At which strain along [010] under uniaxial stress does the band gap of TaNbO5 (P2_1/m) reach 2.05 eV, within 0.02 eV? I answer this with PBE calculations in VASP. I can run calculations only at the following settings: -2.4, -1.2, 0, +1.2 and +2.4 %.

My first run is at 0 %. It gives 1.86 eV. This is too low. A single run does not tell me the direction, so I add a run at +2.4 % and get 1.75 eV.

Wrong direction. I switch to -1.2 % on the other side and get 2.05 eV. That is within the tolerance, so the search ends here.